## Hf3Ge2 (P4/mbm): biaxial strain in the (110) plane for a specified mean nearest-neighbour distance

At which biaxial strain in the (110) plane does Hf3Ge2 (P4/mbm) have a mean nearest-neighbour distance of 2.6581 Å, within 0.0020 Å? This is determined with PBEsol calculations in the unnamed plane-wave code. Permitted settings for the runs are -3, -2, -1 and 0 %. Intermediate values are not available.

At 0 %, the result is 2.6803 Å. Stretching a crystal usually moves its atoms apart. As the value is too high, −2 % is the next setting to try. It gives 2.6577 Å. This is close enough to 2.6581 Å. The search is complete. Exactly 2.6581 Å corresponds to roughly −1.96 %, by interpolation between the runs.